Screening crystals that contain oxygen by minimum direct gap

The question is which of 11 crystals that contain oxygen has a minimum direct gap of 3.9 eV, within 0.1 eV. The minimum direct gap is calculated with PBE+D3 in CP2K, one candidate at a time. Structure relaxation was done earlier, with PBE. The table gives the known mean atomic mass of each candidate.

| candidate | mean atomic mass (u) |
|---|---|
| GeO2 (P6_222) | 34.88 |
| ZnGeO3 (R3c) | 37.20 |
| CdSnO3 (Pnma) | 55.82 |
| SiGeO4 (P2_1) | 27.45 |
| NaInO2 (R-3m) | 42.45 |
| Al2GaInO6 (Cm) | 33.45 |
| LaLuO3 (Pnma) | 72.38 |
| Na2SeO (P31m) | 35.24 |
| SiO2 (I4/mmm) | 20.03 |
| Li2MgSi2O6 (R-3) | 17.30 |
| CdSnO3 (R-3) | 55.82 |

The choice of candidates rests on earlier results for crystals that contain oxygen: those with a higher mean atomic mass mostly have a smaller minimum direct gap. For GeO2, the first candidate, the result is 3.1 eV. The result is below the target, so I took SiGeO4, with a lower mean atomic mass of 27.45 u. It gives 3.9 eV. This crystal is the one being sought, so the search ends after two runs.